Dependence of the band gap of GeN2 (Pa-3) on pressure

The aim is to find the pressure at which the band gap of GeN2 (Pa-3) reaches 4.528 eV, within 0.040 eV. This is determined by calculations with mBJ in VASP. The crystal structures were relaxed beforehand with r2SCAN, a different method from the one used for these values. Runs are restricted to the settings 0, 5, 10, 15 and 20 GPa.

The first run, at 0 GPa, gives 3.809 eV. The value from the first run was too low, and that run already used an extreme setting. So the search can only go one way. 10 GPa comes next and gives 4.205 eV. A straight line through the last two runs reaches the target at about 18.2 GPa. The nearest available setting, 20 GPa, gives 4.539 eV. This result lies within the tolerance, and the search ended.

The table below lists each run in the sequence in which it was performed.

| pressure (GPa) | band gap (eV) |
|---|---|
| 0 | 3.809 |
| 10 | 4.205 |
| 20 | 4.539 |